Calculations with LDA in GPAW 26.7.0 are used to identify which of 8 crystals of 5 elements reaches a minimum direct gap of 0.7 eV, within 0.1 eV. The candidates are treated one at a time. The atomic positions and cell shapes come from a prior relaxation at the PBE+D3(BJ) level.

The candidates are listed below together with their mean atomic mass, which is known beforehand.

```
candidate      structure  mean atomic mass (u)
ScBi2SbTe4Se2         Pm                125.30
AlGaIn2Se3S         P3m1                 74.41
Bi2Sb2Te4SeS          Cm                128.29
KYTaInO6            P4mm                 51.98
KYScTaO6            P4mm                 44.99
KYTaBiO6            P4mm                 61.39
Bi2Sb2TeSe4S          Pm                113.70
WMo3Te2Se3S3          Pm                 88.33
```

Previous results for crystals of 5 elements reveal that the mean atomic mass and the minimum direct gap tend to move in opposite directions, those with a higher mean atomic mass mostly having a smaller minimum direct gap. This helps to narrow the search.

The first candidate is KYTaBiO6, whose minimum direct gap comes out as 1.6 eV.

Too high, then. Moving to a higher mean atomic mass leads to WMo3Te2Se3S3 (88.33 u), for which the calculation returns 0.8 eV.

This crystal is therefore the one sought, and the search ends here.